Finding the biaxial strain in the (100) plane for a target volume per atom in TiTaSi4 (P2/c)

The task is to find the biaxial strain in the (100) plane that gives TiTaSi4 (P2/c) a volume per atom of 14.4 Å³. The result may differ from the target by 0.1 Å³. Each run uses PBEsol in the unnamed code. The only settings that can be computed are -1.5, -0.75, 0, +0.75 and +1.5 %.

The first setting tried is 0 %. The calculation gives 14.0 Å³.

The current value is too low. From physics, stretching a crystal usually gives it more volume. The search therefore moves to +1.5 %. This run gives 14.4 Å³. The result falls inside the tolerance. The search is complete.